# The lattice parameter c of MgTe (wurtzite) as a function of share of Mg replaced by Be

At which share of Mg replaced by Be does the lattice parameter c of MgTe (wurtzite) come to 7.3511 Å, within 0.0050 Å? We answer this with r2SCAN calculations in VASP 6.6.1. Runs are available at 0, 4.17, 6.25 and 12.5 % and at no other setting.

A first calculation at 6.25 % gives 7.3993 Å.

Too high so far. Lacking a direction from a single run, we calculate at 4.17 % and obtain 7.4155 Å.

A straight line through the last two runs reaches the target at about 12.4 %. The nearest available setting, 12.5 %, gives 7.3503 Å.

The result lies within the tolerance, which ends the search after three runs.